### Finding the share of Ca replaced by Pb at which CaS (rock salt) reaches a given Grüneisen parameter

Using PBEsol in VASP, we search for the share of Ca replaced by Pb at which the Grüneisen parameter of CaS (rock salt) lies within 0.030 of 1.547. Runs are available only at 0, 25, 50, 75 and 100 %, and no intermediate settings may be used.

Our first run is made at 100 %, and it gives 2.301. The value from the first run, made at an extreme setting, is too high. Because no setting lies further out on that side, the search must turn toward the others, and the next run, with 75 %, gives 1.935.

The straight line through the two latest runs meets the target at about 48 %. Taking the nearest available setting, 50 %, we find 1.674. The value moved the right way, though not far enough. A run further on, at 25 %, gives 1.538. That is close enough to 1.547 to meet the tolerance, and the search is therefore finished.